Tuning the mean nearest-neighbour distance of CuCSN (R3m) by share of S replaced by Se

We want the share of S replaced by Se at which CuCSN (R3m) has a mean nearest-neighbour distance of 1.4883 Å, to within 0.0020 Å. The runs below use r2SCAN in the unnamed plane-wave code. For this question, the choice is limited to 0, 25, 50, 75 and 100 %, since those are the only settings at which runs are possible.

We start at 75 %. This gives 1.4984 Å.

That is too high, and a single run does not tell us which way to move. A second run at 50 % gives 1.4885 Å.

That meets the target within the tolerance, which ends the search after two runs.